The question here is which of 9 crystals that contain zirconium has a formation energy of -1.7297 eV/atom, to within 0.0800 eV/atom. I calculated the formation energy of the candidates one after another with LDA, using CP2K.

Earlier calculations provide the mean nearest-neighbour distance for each of the candidates. These values are collected in the table below.

| candidate | structure | mean nearest-neighbour distance (Å) |
|---|---|---|
| Zr2I3Br3 | Pm | 2.738 |
| ZrTiSn2O6 | I4mm | 1.993 |
| PbZrO3 | P4mm | 2.112 |
| Zr3Si2 | P4/mbm | 2.608 |
| Zr2CO | Imma | 2.255 |
| Zr5SiSb3 | P6_3/mcm | 2.789 |
| ZrSnSe4 | C2/m | 2.672 |
| ZrMoPBr | Pmm2 | 2.554 |
| ZrTe5 | Cmcm | 2.887 |

Among crystals that contain zirconium, a larger mean nearest-neighbour distance has in earlier calculations mostly gone together with a higher formation energy, and I relied on this to choose the next candidate.

1. I started the search with ZrMoPBr, whose formation energy came out as -0.7165 eV/atom.
2. The value exceeds the target. I therefore chose a candidate with a smaller mean nearest-neighbour distance, namely PbZrO3 (2.112 Å), and obtained -2.7287 eV/atom.
3. Drawing a straight line through the two most recent points, I expect the target at a mean nearest-neighbour distance of roughly 2.331 Å. I therefore calculated Zr2CO, whose mean nearest-neighbour distance of 2.255 Å is the closest left, and obtained -2.0137 eV/atom.

After three runs, the search ends without a match. The results so far, together with the rule that guided the search, place the wanted crystal at a mean nearest-neighbour distance between 2.255 Å and 2.554 Å, yet none of the untried candidates falls in that interval. The closest value I obtained was -2.0137 eV/atom, for Zr2CO.